Finding the biaxial strain in the (10-10) plane that gives AlInO3 (R3c) the wanted density

This search looks for the biaxial strain in the (10-10) plane at which the density of AlInO3 (R3c) hits 6.33 g/cm³ to within 0.01 g/cm³, using LDA as implemented in CP2K 2026.2. Calculations can be done at -0.5, 0, +0.5 and +1 %, and at no other setting.

We start at +0.5 % and get 6.28 g/cm³.

The value so far is too low. Since stretching a crystal usually lowers its density, the next setting to try is -0.5 %, which gives 6.37 g/cm³.

From the last two runs, a straight line predicts the target at roughly -0.06 %. The nearest setting on offer is 0 %. It yields 6.33 g/cm³.

That meets the target of 6.33 g/cm³ within the tolerance, so no further runs are needed.